### Searching films with (11-20) faces for a wanted surface energy

We're looking through 14 films with (11-20) faces for a surface energy of 0.536 J/m², with a tolerance of 0.050 J/m². The surface energy of each candidate is calculated with SevenNet-l3i5+D3(BJ) in SevenNet as we go. So we start from what earlier calculations give for the mean nearest-neighbour distance of each candidate:

```json
[
  {"candidate": "InGaZnO4(11-20)", "crystal structure": "R3m", "film": "6.6 Å", "mean nearest-neighbour distance (Å)": 1.953},
  {"candidate": "ZnGeN2(11-20)", "crystal structure": "R3m", "film": "6.4 Å", "mean nearest-neighbour distance (Å)": 1.848},
  {"candidate": "CdS(11-20)", "crystal structure": "wurtzite", "film": "6.3 Å", "mean nearest-neighbour distance (Å)": 2.492},
  {"candidate": "Zn4Se3S(11-20)", "crystal structure": "R3m", "film": "9.8 Å", "mean nearest-neighbour distance (Å)": 2.377},
  {"candidate": "AlInCdO4(11-20)", "crystal structure": "R3m", "film": "6.7 Å", "mean nearest-neighbour distance (Å)": 1.975},
  {"candidate": "WN2(11-20)", "crystal structure": "P-6m2", "film": "5.8 Å", "mean nearest-neighbour distance (Å)": 1.578},
  {"candidate": "CsGeCl3(11-20)", "crystal structure": "R3m", "film": "11.6 Å", "mean nearest-neighbour distance (Å)": 2.625},
  {"candidate": "MgCdSeS(11-20)", "crystal structure": "R3m", "film": "6.3 Å", "mean nearest-neighbour distance (Å)": 2.449},
  {"candidate": "InN(11-20)", "crystal structure": "wurtzite", "film": "9.0 Å", "mean nearest-neighbour distance (Å)": 2.130},
  {"candidate": "AlCuNCl(11-20)", "crystal structure": "P3m1", "film": "8.1 Å", "mean nearest-neighbour distance (Å)": 1.971},
  {"candidate": "RbSbF6(11-20)", "crystal structure": "R-3", "film": "11.6 Å", "mean nearest-neighbour distance (Å)": 2.042},
  {"candidate": "Mg2SeS(11-20)", "crystal structure": "R3m", "film": "4.1 Å", "mean nearest-neighbour distance (Å)": 2.407},
  {"candidate": "InCuO2(11-20)", "crystal structure": "P6_3/mmc", "film": "8.3 Å", "mean nearest-neighbour distance (Å)": 1.909},
  {"candidate": "ZnCd2Te3(11-20)", "crystal structure": "P3m1", "film": "6.9 Å", "mean nearest-neighbour distance (Å)": 2.709}
]
```

We can lean on earlier results here. For films with (11-20) faces, a larger mean nearest-neighbour distance mostly comes with a lower surface energy.

We start with Zn4Se3S(11-20), whose surface energy comes out as 0.618 J/m². The result exceeds the target, and the search turns to a larger mean nearest-neighbour distance. The choice is Mg2SeS(11-20), at 2.407 Å, which yields 0.624 J/m². Here the rule of thumb fails, since Mg2SeS(11-20) ends up further from the target, so something besides the mean nearest-neighbour distance plays a part. Since the value is too high, the next candidate should have a larger mean nearest-neighbour distance. For CdS(11-20) (2.492 Å), the result is 0.522 J/m². So this is the crystal we were looking for.